We look for the strain along [11-20] under uniaxial stress at which Ta5MoC3N3 (P3m1) has a density of 14.226 g/cm³ (to within 0.020 g/cm³), using LDA in SIESTA. Runs can be performed at -2, -1, 0, +1 and +2 %, but not at any intermediate setting.

Our first run is at -2 % and gives 14.540 g/cm³. So far the value is too high. We know that stretching a crystal usually lowers its density, so the search continues with -1 % and obtains 14.466 g/cm³.

A linear estimate from the last two results points to about +2.2 %, so we run at +2 % and obtain 14.239 g/cm³. That result meets the target of 14.226 g/cm³ within the tolerance, and we stop after three runs.